Target minimum direct gap within crystals that contain gallium: candidate search

The search covers 10 crystals that contain gallium, with a target minimum direct gap of 1.580 eV and a tolerance of 0.090 eV. Calculations are made with r2SCAN in GPAW, one candidate at a time. The crystal structures were relaxed with PBEsol before these calculations. Each candidate is listed below together with its known mean atomic mass.

```
candidate   structure  mean atomic mass (u)
Al4Ga2As5P       P3m1                    54
GaInAsP           R3m                    73
GaInCu2Se4        I-4                    78
GaCd2AgTe4      I-42m                   114
Al2GaInSe6         Pm                    71
LiGaSe2         I-42d                    59
Al5GaP6            Pm                    33
Al2GaInSb4       P3m1                    91
Ga2AgAuS4      P222_1                    72
GaN          wurtzite                    42
```

For crystals that contain gallium, earlier calculations indicate that the minimum direct gap is mostly smaller where the mean atomic mass is higher. Candidates are selected with this in mind.

For Ga2AgAuS4, the first candidate, the minimum direct gap comes out as 0.883 eV. Since the value is too low, Al4Ga2As5P is calculated next for its lower mean atomic mass of 54 u. The result is 1.536 eV. This matches 1.580 eV within the tolerance, so the search is concluded with this crystal.